**Search over the pressure for a target band gap in AlAuCl4 (C2/m)**

Objective: the pressure at which AlAuCl4 (C2/m) has a band gap of 1.63 eV, to within 0.01 eV. Method: PBE+D3(BJ) as implemented in VASP 6.6.1. Calculations are available only at the following settings: 0, 1, 2, 3 and 4 GPa.

The first setting, 0 GPa, yields 1.47 eV.

With the first result, obtained at the end of the range, lying below the target, the remaining candidates all lie on one side. 1 GPa follows and yields 1.50 eV.

The target is not yet reached, though the direction is correct. At 2 GPa the result is 1.53 eV.

Since the previous step was too small, the next setting is 3 GPa, with 1.57 eV.

From a straight line through the last two runs, the target lies at about 4.5 GPa. The run at 4 GPa, the closest available setting, gives 1.63 eV.

With this result inside the tolerance, the search concludes after five runs.